We search 8 crystals that contain carbon for a width of the top valence band of 6.00 eV within 0.10 eV, running PBEsol in the unnamed code on one candidate after another. Earlier calculations give the volume per atom of each candidate, as listed below.

```json
[
  {"candidate": "SiC (wurtzite)", "volume per atom (Å³)": 10.34},
  {"candidate": "SiC (zinc blende)", "volume per atom (Å³)": 10.34},
  {"candidate": "SiC (P6_3mc)", "volume per atom (Å³)": 10.34},
  {"candidate": "Be2C (Fm-3m)", "volume per atom (Å³)": 6.67},
  {"candidate": "SiC (Pm-3n)", "volume per atom (Å³)": 12.63},
  {"candidate": "Al3BC (P6_3/mmc)", "volume per atom (Å³)": 12.10},
  {"candidate": "LiC (Immm)", "volume per atom (Å³)": 11.39},
  {"candidate": "SiC (Pnma)", "volume per atom (Å³)": 11.79}
]
```

Earlier results for crystals that contain carbon show that a larger volume per atom mostly goes with a smaller width of the top valence band. This guides the choice of the next candidate.

1. Starting with Al3BC, we obtain 2.08 eV.
2. Below target. Next comes SiC (wurtzite), with a smaller volume per atom (10.34 Å³), and the result is 3.93 eV.
3. To raise the value, we pick a crystal with a smaller volume per atom, Be2C at 6.67 Å³. It gives 5.96 eV.

The result lies within the tolerance, so this is the crystal we look for, found after three runs.